The question here is at which pressure the lattice parameter a of VCoSe4 (Cmmm) reaches 7.778 Å, within 0.009 Å. We answer it with LDA calculations in GPAW 26.7.0. Runs can be done at 0, 2.5, 5, 7.5 and 10 GPa, but not at any setting in between or beyond.

At 0 GPa, the first result is 7.835 Å.

The current result is too high. Given that pressure usually shortens the lattice parameters, the setting 2.5 GPa is the sensible next step, and it yields 7.782 Å. That falls close enough to 7.778 Å, and the search is done.